We search 9 crystals that contain oxygen for a band gap of 2.783 eV, within 0.100 eV. One candidate is calculated at a time, with rev-vdW-DF2 in CP2K. Before these calculations, all structures had been relaxed with PBE+D3(BJ).

The mean atomic mass is already known for each candidate:

\begin{tabular}{lr}
\hline
candidate & mean atomic mass (u) \\
\hline
LiNbO2 (P3m1) & 32.96 \\
PtO2 (P6\_3mc) & 75.69 \\
CaZnSn2O4 (P4mm) & 50.86 \\
TaVO5 (P2\_1/m) & 44.56 \\
ZnCuSn2O4 (P4mm) & 53.79 \\
W2Se3O3 (Cmm2) & 81.57 \\
ZrHfSi2O8 (Amm2) & 37.82 \\
Li2Nb4O11 (C2/m) & 33.03 \\
AsPO4 (Pnma) & 28.32 \\
\hline
\end{tabular}

The search relies on a rule for crystals that contain oxygen. From earlier results, those with a higher mean atomic mass mostly show a smaller band gap.

1. First candidate: PtO2. Result: 1.248 eV.
2. The result is below the target. Next is ZnCuSn2O4, whose mean atomic mass is lower, at 53.79 u. It gives 0.000 eV.
3. The result for ZnCuSn2O4 moved away from the target, against the rule of thumb. So mean atomic mass is not all that counts. The search goes on. As the result falls short of the target, we turned to a crystal with a lower mean atomic mass, namely AsPO4 (28.32 u), which yields 4.588 eV.
4. By a straight line through the last two points, the target lies at a mean atomic mass near 38.34 u. We pick ZrHfSi2O8, with 37.82 u. It gives 2.780 eV.

This is the one that was looked for. The search stops after four runs.